### A target longitudinal speed of sound among crystals that contain zinc

The target is a longitudinal speed of sound of 5.44 km/s, with a tolerance of 0.10 km/s, and the candidates are 10 crystals that contain zinc. Their longitudinal speed of sound is calculated one by one with PBEsol in VASP.

Earlier calculations give the mean nearest-neighbour distance for each candidate, as shown in the following table.

| candidate | structure | mean nearest-neighbour distance (Å) |
|---|---|---|
| HfZn2GeO6 | R3 | 1.94 |
| ZnAl2O4 | spinel | 1.92 |
| MgZn2TeSe2 | P3m1 | 2.49 |
| LiZnN | P2_1/c | 1.95 |
| Zn4TeS3 | Amm2 | 2.36 |
| Zn2GaPN4 | I-4 | 1.79 |
| Mg5ZnSe6 | Cmmm | 2.69 |
| Zn2AlGa2InO8 | C2/m | 1.97 |
| MgZn3Te4 | P-43m | 2.66 |
| ZnBe3Se4 | P-43m | 2.26 |

Earlier results suggest a useful rule for crystals that contain zinc: where the mean nearest-neighbour distance is larger, the longitudinal speed of sound is mostly lower. The search followed this rule in choosing candidates. For Mg5ZnSe6, the first candidate, the longitudinal speed of sound is 5.25 km/s. Since the result lies below the target, the next candidate should have a smaller mean nearest-neighbour distance. This is MgZn3Te4, with 2.66 Å, and its calculation gives 3.74 km/s. The calculation for MgZn3Te4 departs from the expected trend and moves away from the target. This indicates that other factors besides the mean nearest-neighbour distance play a part. The search continues with the remaining candidates. Since the result lies below the target, the next candidate should have a smaller mean nearest-neighbour distance. This is ZnBe3Se4, with 2.26 Å, and its calculation gives 5.40 km/s. With this result the search is complete: this crystal is the one that was looked for, and it took three runs to find it.